At which biaxial strain in the (0001) plane does the in-plane stress of Si3SnPbC3 (P3m1) reach −3.242 GPa, within 0.700 GPa? Calculations with r2SCAN+rVV10 in VASP answer this. Only the values -1.6, -0.8, +0.8 and +1.6 % can be sampled in the calculations.

A first run at −1.6 % yields −7.227 GPa. The last value was too low. It is known that more stretching needs more tensile stress. This points to +0.8 % as the next setting. The run gave 3.215 GPa. From a straight line through the last two points, the target lies at about −0.68 %. The run at −0.8 % gives −3.460 GPa. This meets the target of −3.242 GPa within the tolerance. The search ends.